## A screen of silicon-doped crystals that contain carbon for a given substitution energy

The aim is to find, among 13 silicon-doped crystals that contain carbon, one with a substitution energy of −1.0 eV (tolerance 0.2 eV). Candidates are calculated one by one using PET-OMat-S in UPET 0.3.1. The candidates and their changes in volume per atom, as obtained in earlier calculations, are as follows:

```
candidate  crystal structure                                                               defect  change in volume (%)
Ge2SnC                   R3m                                           Si-doped, cell of 28 atoms                 −0.56
Al2TeC                   R3m                                           Si-doped, cell of 64 atoms                 −0.06
Nb2AlC              P6_3/mmc                                           Si-doped, cell of 32 atoms                 −0.70
Sc2C               CdI2 type                                           Si-doped, cell of 27 atoms                  4.06
ZrHfAl4C5                R3m                                           Si-doped, cell of 33 atoms                 −1.05
ScAl3C3             P6_3/mmc                                           Si-doped, cell of 42 atoms                 −0.63
HfNbC2                 P-6m2                                           Si-doped, cell of 36 atoms                  2.83
Zr2CS               P6_3/mmc                                           Si-doped, cell of 32 atoms                  3.01
Al6C3N2                 R-3m                                           Si-doped, cell of 44 atoms                  3.43
HfTa2C3                 Immm  Si-doped, −1.5% biaxial strain in the (001) plane, cell of 30 atoms                  1.75
Hf3Al2WC2               P3m1                                           Si-doped, cell of 32 atoms                  3.43
Na2MgC2O6                R-3                                           Si-doped, cell of 44 atoms                  2.13
TiNb2C3                 Immm                                           Si-doped, cell of 30 atoms                  3.27
```

Among silicon-doped crystals that contain carbon, a larger change in volume per atom has mostly gone with a higher substitution energy in earlier results. The search used this as a guide.

1. The first candidate is Si-doped ScAl3C3, with a substitution energy of 0.4 eV.
2. As the result exceeds the target, the next candidate has a smaller change in volume per atom. Si-doped ZrHfAl4C5 (−1.05 %) yields −1.0 eV.

The result for Si-doped ZrHfAl4C5, −1.0 eV, satisfies the target, and the search ends after two runs.